The goal is a bulk modulus of 44 GPa, to within 4 GPa, among 10 crystals with the cubic Laves structure. Candidates are calculated one after another with r2SCAN in VASP 6.6.1.

For every candidate, the mean nearest-neighbour distance is already available from previous calculations and is listed below.

| candidate | mean nearest-neighbour distance (Å) |
|---|---|
| YAl2 | 2.935 |
| MgCd2 | 3.024 |
| YPt2 | 2.861 |
| ScAl2 | 2.825 |
| CsP2 | 3.130 |
| KAs2 | 3.105 |
| CsBi2 | 3.649 |
| LaAl2 | 3.038 |
| CaNi2 | 2.663 |
| CaPt2 | 2.864 |

Among crystals with the cubic Laves structure, a larger mean nearest-neighbour distance has mostly gone with a lower bulk modulus in earlier results, and the search uses this.

Starting with CsBi2, the bulk modulus comes out at 31 GPa. The value falls short of the target, so the next candidate has a smaller mean nearest-neighbour distance. KAs2, at 3.105 Å, gives 47 GPa. It meets the target 44 GPa, and the search ends with this crystal.